## A search over crystals of the NiAs type for a target Fermi velocity

Among 10 crystals of the NiAs type, which one has a Fermi velocity close to 2.2 ×10⁵ m/s? We accept anything within 0.3 ×10⁵ m/s. Each run is a PBE calculation in ABINIT 10.8.3.

Here is the mean nearest-neighbour distance of each candidate. We know these from earlier calculations.

```
candidate  mean nearest-neighbour distance (Å)
PtBi                                    2.8495
AuHg                                    2.8413
WN                                      2.1943
LiAu                                    2.6921
NbP                                     2.5419
AuSn                                    2.8748
AlCo                                    2.4907
VN                                      2.0691
PtSn                                    2.7696
CoCu                                    2.4944
```

Among crystals of the NiAs type, earlier results link the two properties. A larger mean nearest-neighbour distance mostly comes with a higher Fermi velocity. That guides the next choice.

1. First up is CoCu, which gives 3.2 ×10⁵ m/s.
2. That is too high. So we want a crystal whose mean nearest-neighbour distance is smaller. We take AlCo, with a mean nearest-neighbour distance of 2.4907 Å. It gives 3.4 ×10⁵ m/s.
3. The result for AlCo moved away from the target. That goes against the rule of thumb. So the mean nearest-neighbour distance is not all that matters. To bring the value down, a candidate with a smaller mean nearest-neighbour distance is needed. WN, whose mean nearest-neighbour distance is 2.1943 Å, gives 8.0 ×10⁵ m/s.
4. That is a step back. WN moved away from the target, against the trend. So the mean nearest-neighbour distance alone does not decide it. Because the result is too high, VN is calculated next. Its mean nearest-neighbour distance of 2.0691 Å is smaller, and it yields 2.4 ×10⁵ m/s.

This meets 2.2 ×10⁵ m/s within the tolerance. So the search has found its crystal.